The aim was to find the pressure for which AlB2As3 (P-3m1) has a mean nearest-neighbour distance of 2.0735 Å, to a tolerance of 0.0004 Å. Calculations were carried out with PBE+D3(BJ) in GPAW 26.7.0. Runs are available at 0, 0.5, 1 and 1.5 GPa and at no other settings.

An initial calculation at 0 GPa returned 2.0817 Å.

The value obtained so far was too high. Since pressure usually brings the atoms closer together, the next run used 1 GPa, which gave 2.0760 Å.

The last two results, joined by a straight line, point to about 1.44 GPa. A calculation at the nearest available setting, 1.5 GPa, gave 2.0733 Å.

The result is within the tolerance, and no further runs were needed. In total the search took three runs.